Finding a crystal with a wanted reflectance at 589 nm among crystals that contain germanium

Among 10 crystals that contain germanium, which has a reflectance at 589 nm of 5.16 %? We accept a deviation of 0.80 %. The reflectance at 589 nm comes from r2SCAN calculations in VASP, one candidate at a time.

The minimum direct gap of every candidate is known from earlier calculations. The table lists them.

```
candidate                  minimum direct gap (eV)
GeSnO3 (cubic perovskite)                     2.74
TiGeO3 (cubic perovskite)                     2.46
Zn4SiGeO8 (I-4)                               3.04
GeSiO3 (cubic perovskite)                     2.83
Li8GeSnO8 (Amm2)                              3.94
ZrGe2SnO6 (P4/mmm)                            1.93
GeCO4 (I-4)                                   5.91
Sc2Ge2O7 (C2/m)                               5.10
CdGeP2 (I-42d)                                1.24
SiGeO4 (I-4)                                  5.50
```

For crystals that contain germanium, earlier results show that a larger minimum direct gap mostly goes with a lower reflectance at 589 nm. This guides the choice. TiGeO3 is tried first. Its reflectance at 589 nm is 27.90 %. That is too high. So we take a crystal with a larger minimum direct gap: SiGeO4, at 5.50 eV. It gives 4.75 %. So this crystal is the one. The search took two runs.